**The band gap of crystals of four elements: locating a target value**

We have 14 crystals of four elements. We look for one with a band gap of 1.8 eV, within 0.1 eV. Each candidate is calculated separately with LDA, using VASP. The crystal structures were relaxed beforehand with PBE.

The mean atomic mass is known in advance for each crystal. Here are the values.

| candidate | mean atomic mass (u) |
|---|---|
| Co2Cu4PtRu (P4mm) | 84 |
| Mn6Cu2CO (P4/mmm) | 48 |
| Ba2HfPbO6 (P4/mmm) | 76 |
| LaAlAu3Si (P2/m) | 131 |
| Al2SiGeO7 (Cm) | 24 |
| LiTi2BiO6 (P4/mmm) | 41 |
| TaNbAg2O6 (R3) | 59 |
| HfTiW2O8 (Cmm2) | 60 |
| Sr4ZrSn3O12 (P4/m) | 49 |
| Sr2ZrPbO6 (P4mm) | 57 |
| Ba2NaReO6 (Fm-3m) | 58 |
| TaNb2VO8 (P2/m) | 45 |
| ScNbPb2O6 (Pmm2) | 65 |
| MgZnSi2N4 (P2_1) | 25 |

What do earlier results tell us? For crystals of four elements, the band gap is mostly smaller when the mean atomic mass is higher. We pick candidates with this in mind.

Start with Al2SiGeO7. Its band gap is 3.4 eV. Too high. We move to a higher mean atomic mass and choose Sr2ZrPbO6 (57 u). This gives 0.7 eV. A linear estimate from the last two results gives a mean atomic mass of about 44 u. Among the crystals left, TaNb2VO8 is nearest, at 45 u. There we get 0.0 eV. The value for TaNb2VO8 went away from the target. The mean atomic mass is clearly not the only factor. The search continues. We are too low. A crystal with a lower mean atomic mass should help. MgZnSi2N4 has 25 u and gives 3.5 eV. Fit a straight line to the last two results. The target then lies at a mean atomic mass of roughly 35 u. So we take LiTi2BiO6, whose mean atomic mass is 41 u. It gives 1.9 eV. This matches the target of 1.8 eV, so this crystal is the answer.